The question here is at which biaxial strain in the (0001) plane the band gap of BN (P6_3/mmc) reaches 3.733 eV, within 0.020 eV. Calculations with rev-vdW-DF2 in Quantum ESPRESSO answer it. One thing to be aware of is that the setting cannot be varied freely. Runs are possible at -4.5, -3, -1.5 and 0 % and at no other values.

Starting at 0 %, the value is 3.502 eV. Starting at an extreme setting has a useful consequence here: the value was too low, so every remaining candidate lies on the same side. The next run used -1.5 % and returned 3.623 eV. The last two points, joined by a straight line, hit the target at about -2.9 %. The nearest setting to that is -3 %, which comes out at 3.744 eV. Since this is within the tolerance, the search is finished, with three runs in total.